Which of 10 films with (110) faces has an ionisation energy of 7.35 eV, within 0.10 eV? To answer this, the ionisation energy is calculated for one candidate at a time with PBE in GPAW. Earlier calculations provide the band gap of every candidate, as listed in the following table.

```
candidate     crystal structure                    film  band gap (eV)
MgCdO2(110)              P4/mmm                   6.9 Å          0.440
Na2Te(110)         antifluorite                  10.4 Å          2.098
NaCl(110)             rock salt                  16.1 Å          4.330
Li3Sb(110)                Fm-3m                  13.9 Å          1.046
ZrTiO4(110)              Pmc2_1                   3.6 Å          3.676
In2SbAs(110)                  –  9 Å, Sb at the surface          0.565
TiSnO4(110)              I4_1md                   9.5 Å          2.148
LiI(110)              rock salt                   8.5 Å          3.803
KTlI2(110)               P4/mmm                   6.1 Å          2.761
AlAs(110)           zinc blende                  16.2 Å          1.028
```

The choice is guided by earlier results for films with (110) faces: within that group, those with a larger band gap mostly show a higher ionisation energy.

For In2SbAs(110), the first candidate, the ionisation energy comes out at 4.48 eV.

That falls short, so the next candidate is ZrTiO4(110), with a larger band gap of 3.676 eV. The calculation gives 7.37 eV.

The crystal sought has therefore been found, after two runs.